Nb4W3Mo (Pm): volume per atom against biaxial strain in the (001) plane

Runs with PET-MAD-S 1.6 in UPET are used to find the biaxial strain in the (001) plane at which Nb4W3Mo (Pm) reaches a volume per atom of 16.16 Å³. A deviation of up to 0.04 Å³ is accepted. The runs are limited to -4.5, -3, -1.5 and 0 %.

The first run, at 0 %, gives 16.94 Å³. The current value is too high. The next setting follows from physics, because stretching a crystal usually gives it more volume. We choose −1.5 %. It yields 16.68 Å³. By a linear estimate, the target lies at about −4.5 %. The next run is at −4.5 %, the nearest available setting. It yields 16.17 Å³. This is within the tolerance of the target, 16.16 Å³. The search ends here, after three runs.